The question here is which biaxial strain in the (0001) plane gives MnNiP (P-62m) a maximum atomic spin moment of 2.426 μB, within 0.003 μB. It is answered by a series of PBE+rVV10L calculations in VASP. Structural relaxation was done separately, with PBE, before the properties were calculated. Calculations are available only at the settings -1.6, -0.8, 0, +0.8 and +1.6 %.

Starting at 0 %, the calculation produces 2.420 μB.

This is too low. A single run does not show which way the setting should move, so a second run is made at +0.8 %. It gives 2.436 μB.

Between the neighbouring settings 0 % and +0.8 %, the result passes the target of 2.426 μB, but neither setting gives a value within the tolerance. The closest result, 2.420 μB, belongs to 0 %. A linear estimate between the two puts the target at about +0.30 %.